This entry records a search for the share of Mg replaced by Cd at which PrMg3 (Fm-3m) attains an elastic constant C11 of 69.4 GPa to within 0.2 GPa, using MACE-MPA-0 in MACE. For this question the available runs cover 0, 33.3, 66.7 and 100 % only.

A first calculation at 33.3 % returns 68.8 GPa. That falls short of the target, but one run alone does not reveal the direction to take. A second run at 66.7 % yields 69.3 GPa. The result lies within the allowed deviation from the target, so the search ends after two runs.